At what biaxial strain in the (001) plane does ScAlIn2N4 (P2/m) attain a volume per atom of 11.492 Å³, to within 0.030 Å³? Calculations with PET-OMAD-S in UPET are used to answer this. Within this study, a crystal can be evaluated at -2, -1, 0, +1 and +2 % only.

Starting at +1 %, one obtains 11.332 Å³. So far the value is too low. It is known that stretching a crystal usually gives it more volume. The search therefore moves to +2 %, and the result is 11.494 Å³. This agrees with the target of 11.492 Å³ within the tolerance, and the search ends after two runs. Exactly 11.492 Å³ would, by interpolation between the runs, correspond to a setting of about +1.99 %.